The question is which of 15 crystals that contain germanium has a formation energy of −2.537 eV/atom, within 0.100 eV/atom. We calculate the formation energy one candidate at a time, with MACE-MPA-0 in MACE. Before choosing, we list the volume per atom of each candidate, which earlier calculations have already provided.

| candidate | structure | volume per atom (Å³) |
|---|---|---|
| HfTiGe2O8 | I-4 | 10.147 |
| SrGeTeO6 | P312 | 14.081 |
| GeSn2S3 | P-3m1 | 23.405 |
| HfZn2GeO6 | R3 | 10.908 |
| Zr2HfGeO8 | Pmmm | 12.341 |
| AlNi12SiGe2 | I4/mmm | 11.222 |
| YAlGe | Cmcm | 20.393 |
| GeBi2Te2S2 | Imm2 | 30.522 |
| TiGeO4 | Pmn2_1 | 10.221 |
| Ge2TeS | P4/mmm | 23.816 |
| Ge7Sn5 | Cm | 28.240 |
| Ge3N4 | P6_3/m | 12.665 |
| Ga4SiGeS2 | I-4 | 22.260 |
| SrGeS3 | cubic perovskite | 22.331 |
| Si2GeSn3N8 | Pm | 13.826 |

Among crystals that contain germanium, a larger volume per atom has mostly gone with a higher formation energy in earlier results. We use this to decide which candidate to try. We start with Ga4SiGeS2, which gives −0.269 eV/atom. We are above the target, so we move to a smaller volume per atom and take TiGeO4 (10.221 Å³). The result is −2.478 eV/atom. That matches the target of −2.537 eV/atom, so this crystal is the one sought.